**Screening of crystals of space group Cm by longitudinal speed of sound**

A crystal with a longitudinal speed of sound of 4.6 km/s (tolerance 0.2 km/s) is sought among 12 crystals of space group Cm. Each candidate is calculated in turn, using PET-OMat-S in UPET 0.3.1.

Already available for all candidates is the mean atomic mass:

| candidate | mean atomic mass (u) |
|---|---|
| Si5Ge8Sn3 | 67 |
| Ti3CrCN3 | 31 |
| YSc4B2N7 | 28 |
| Mg3Zn3Se5S | 58 |
| ScAlInBP4 | 40 |
| Al4SbAsP2 | 46 |
| Al3InBi3As | 112 |
| Zr2TaCo3 | 90 |
| ZrHf5CN5 | 89 |
| Ga4SbAsP2 | 67 |
| In4SbAsP2 | 90 |
| Nb4C4N | 48 |

Earlier results for crystals of space group Cm show that those with a higher mean atomic mass mostly have a lower longitudinal speed of sound. This trend, which holds for crystals of space group Cm, was used to guide the choice.

The first candidate is Al4SbAsP2. Its longitudinal speed of sound comes out as 6.1 km/s. This is too high, so a crystal with a higher mean atomic mass is taken next: Si5Ge8Sn3, with 67 u. It gives 5.0 km/s. Since the result is too high, Zr2TaCo3 follows, its mean atomic mass being higher at 90 u. It gives 4.4 km/s. This matches the target within the tolerance, and the search ends with this crystal.